Tuning the mean nearest-neighbour distance of BiSbSe3 (single layer) by biaxial strain in its plane

The aim is to find the biaxial strain in its plane that gives BiSbSe3 (single layer) a mean nearest-neighbour distance of 2.9050 Å, to within 0.0020 Å. Runs with PBE in GPAW settle the question. Runs are available only at the following settings: 0, +1.2, +2.4 and +4.8 %.

A first run at +4.8 % yields 2.9281 Å. Going to +2.4 % is the natural next step, because the value is too high and stretching a crystal usually moves its atoms apart. The run at +2.4 % gives 2.9043 Å. That is within the tolerance of the target, so the search ends after two runs in total. An interpolation between the runs puts the point of exactly 2.9050 Å at about +2.47 %.